To find the strain along [100] under uniaxial stress that brings the transverse strain of Ba3HfTi2O9 (Cmmm) to −0.442 % (within 0.050 %), I ran a series of MACE-MPA-0 calculations with MACE 0.3.16. You can't pick an arbitrary value here. Runs are possible only at -2, -1, +1 and +2 %.

Starting at −1 %, the run gives 0.245 %. At this point the result is too high. The physics helps here: a crystal that is stretched in one direction usually shrinks across it. So +1 % is the sensible next step, and it returns −0.234 %. The linear estimate through the last two runs is about +1.9 %. Running the nearest setting, +2 %, gives −0.457 %. The result is within the tolerance around the target, which ends the search after three runs.